Can one of 16 crystals of two elements reach a mean nearest-neighbour distance of 2.75 Å? A match within 0.04 Å counts. We test candidates one after another with MACE-MPA-0, run in MACE 0.3.16. The mean atomic mass of every candidate is already known. The table lists it.

```
candidate	structure	mean atomic mass (u)
GaCu3	Cu3Au type	65
CaSe	rock salt	60
Ta3W5	Pmmm	183
FePd	NiAs type	81
FeB	I4_1/amd	33
NbSi2	fluorite	50
ScTe	NiAs type	86
AgW4	Fmmm	169
VRu3	P6_3/mmc	89
WB2	P6/mmm	68
IrRu3	Pmm2	124
Al2Pt	antifluorite	83
V2Co	antifluorite	54
Si3C	R-3m	24
Co5Rh	Pmm2	66
AlRh	C2/m	65
```

Among crystals of two elements, a higher mean atomic mass mostly goes with a larger mean nearest-neighbour distance, according to earlier results. The search uses this to pick the next candidate.

First up is VRu3, with a mean nearest-neighbour distance of 2.65 Å.

To bring the value up, we need a higher mean atomic mass. IrRu3 has 124 u and gives 2.68 Å.

The result is below the target. We turn to a crystal with a higher mean atomic mass: AgW4, at 169 u. Its result is 2.73 Å.

With 2.73 Å, AgW4 is close enough. The search ends here.